### A wanted mean nearest-neighbour distance for GeSnPbTe4 (single layer) by adjusting the biaxial strain in its plane

Sought: the biaxial strain in its plane that brings the mean nearest-neighbour distance of GeSnPbTe4 (single layer) to 2.944 Å, within 0.001 Å. Each run uses PBEsol in VASP. Runs are restricted to -0.8, 0, +0.8 and +1.6 %, and the search is confined to these settings.

First, −0.8 %: the run gives 2.931 Å. It is known that stretching a crystal usually moves its atoms apart. Because the current value is too low, the next run used 0 % and obtained 2.938 Å. The last two runs, joined by a straight line, point to about +0.69 %. At +0.8 %, the nearest available setting, the result is 2.944 Å. Since the result is within the tolerance, the search ends.